Screening of crystals with the cubic Laves structure that contain gold for a target lattice parameter a

One of 10 crystals with the cubic Laves structure that contain gold is to be identified whose lattice parameter a comes to 7.60 Å, within 0.01 Å. The candidates are calculated in turn with PBEsol in VASP.

For all candidates the mean atomic mass is available in advance. It is listed below.

```
candidate  mean atomic mass (u)
ZnAu2                    153.11
Au2Bi                    200.97
Au2Sb                    171.90
MgAu2                    139.41
NaAu2                    138.98
Au2As                    156.29
Cu2Au                    108.02
Au2P                     141.64
ScAu2                    146.30
Au2Pb                    200.38
```

Earlier results for crystals with the cubic Laves structure that contain gold show that those with a higher mean atomic mass mostly have a larger lattice parameter a. This guides the choice of the next candidate.

The first calculation, for Au2Bi, yields a lattice parameter a of 7.94 Å.

Since the value is too high, the search moves to a lower mean atomic mass and takes Au2Sb (171.90 u), which yields 7.85 Å.

The value lies above the target. Choosing a lower mean atomic mass, the next candidate is ZnAu2 at 153.11 u, giving 7.60 Å.

Since this crystal matches the target of 7.60 Å, the search concludes with it.